Search over biaxial strain in the (001) plane for a target mean nearest-neighbour distance in Mg2GeSnN4 (Pc)

Goal: find the biaxial strain in the (001) plane at which the mean nearest-neighbour distance of Mg2GeSnN4 (Pc) reaches 1.993 Å, within 0.001 Å. We run PBE+D3(BJ) calculations in VASP. The setup allows runs at -1, 0, +1 and +2 % and at no other settings.

First run at 0 %: 1.978 Å. The value so far is too low. Since stretching a crystal usually moves its atoms apart, the next run moves to +1 %, which gives 1.986 Å. From the last two runs a straight line gives roughly +1.9 %. We take +2 % as the nearest setting. Result: 1.993 Å. The result falls within the tolerance, and the search ends.